Finding the biaxial strain in the (110) plane that gives BaTe (rock salt) a target in-plane stress

At which biaxial strain in the (110) plane does the in-plane stress of BaTe (rock salt) reach 1.23 GPa, within 0.10 GPa? We answer this with LDA calculations in VASP 6.6.1. Our choice is restricted to -2, -1, +1 and +2 %, because these are the only settings at which a run can be done.

The starting run at −2 % comes out at −1.40 GPa.
The value so far is too low. Since more stretching needs more tensile stress, the next run uses +1 %, which gives 0.62 GPa.
Drawing a straight line through the last two points, we expect the target at about +1.9 %. At +2 %, the nearest setting we can use, the result is 1.20 GPa.
This matches the target of 1.23 GPa within the tolerance, so the search stops after three runs.